Using PBE+D3(BJ) in CP2K, we calculate the density of 10 crystals of space group Imma one after the other until one reaches 4.2 g/cm³ within 0.2 g/cm³. The table below gives the known mean atomic mass of each candidate.

```
candidate,mean atomic mass (u)
BaSrCl2F2,56
CaMg,32
LiAlH2CO5,13
LuGaSn,121
SnSeS,77
MgZnCu,51
Ca3SiO,33
SrSnO3,51
Ca3GeO,42
MgSnO2,44
```

For crystals of space group Imma, previous results indicate that mean atomic mass and density mostly rise together, so that a higher mean atomic mass points to a higher density. This serves as a guide in the search.

A first calculation, for Ca3SiO, returns 2.6 g/cm³. Since the result falls short of the target, the next candidate has a higher mean atomic mass. We take BaSrCl2F2 (56 u) and find 4.2 g/cm³. This is the crystal the search looks for, and the search ends after two runs.